Among 16 sheets that contain zirconium, the one sought has a work function of 5.8 eV, allowing 0.1 eV. Its work function is obtained candidate by candidate with PBEsol in VASP.

From earlier calculations, the mean nearest-neighbour distance of every candidate is already known:

| candidate | mean nearest-neighbour distance (Å) |
|---|---|
| Zr2Te3Se | 2.772 |
| ZrTiSn2Te8 | 2.810 |
| Zr2Hf2Te4Se3S | 2.692 |
| ZrHf2TaSe8 | 2.621 |
| Zr2TeSe3 | 2.701 |
| ZrPbPBr | 2.655 |
| ZrHf2PbTe4S4 | 2.647 |
| ZrTiSnSe6 | 2.592 |
| Zr2Hf2Te3Se3S2 | 2.655 |
| ZrReS4 | 2.412 |
| ZrTiSe4 | 2.576 |
| ZrNbTe2S2 | 2.595 |
| ZrTiPTe2 | 2.637 |
| ZrHfV2Se5S3 | 2.472 |
| Zr3VS8 | 2.452 |
| ZrWSe4 | 2.577 |

Among sheets that contain zirconium, a larger mean nearest-neighbour distance has mostly gone with a smaller work function in earlier results, and the search uses this to choose. A first calculation, for ZrHf2TaSe8, yields 5.1 eV. Since the result falls short of the target, Zr3VS8 follows, its mean nearest-neighbour distance being smaller at 2.452 Å. The result is 5.8 eV. With this result, the crystal sought has been found, and the search stops after two runs.